**Screening crystals of space group P3m1 that contain phosphorus by minimum direct gap**

The search covers 13 crystals of space group P3m1 that contain phosphorus and looks for a minimum direct gap of 2.706 eV ± 0.060 eV. Each candidate gets its own G0W0@PBE calculation in VASP. The crystal structures come from an earlier relaxation with PBEsol.

The mean atomic mass of each candidate, known beforehand, appears below.

<table>
<tr><th>candidate</th><th>mean atomic mass (u)</th></tr>
<tr><td>Al2InAs2P</td><td>58.3</td></tr>
<tr><td>AlIn3AsP3</td><td>67.4</td></tr>
<tr><td>Al2InAsP2</td><td>50.9</td></tr>
<tr><td>GaBPN</td><td>31.4</td></tr>
<tr><td>AlGa2P3</td><td>43.2</td></tr>
<tr><td>AlIn3P4</td><td>61.9</td></tr>
<tr><td>Al3AsP2</td><td>36.3</td></tr>
<tr><td>Al2InP3</td><td>43.6</td></tr>
<tr><td>Al2AsP</td><td>40.0</td></tr>
<tr><td>CaMg2BiP</td><td>65.7</td></tr>
<tr><td>In2AsP</td><td>83.9</td></tr>
<tr><td>AlGaAsP</td><td>50.7</td></tr>
<tr><td>Al6As5P</td><td>47.3</td></tr>
</table>

Among crystals of space group P3m1 that contain phosphorus, earlier results show that a higher mean atomic mass mostly goes with a smaller minimum direct gap. This guides the choice.

The search begins with In2AsP, whose minimum direct gap is 0.605 eV.

The value is too low. Next comes Al2InP3, with a lower mean atomic mass of 43.6 u, and it gives 2.730 eV.

This crystal meets the target of 2.706 eV. The search ends after two runs.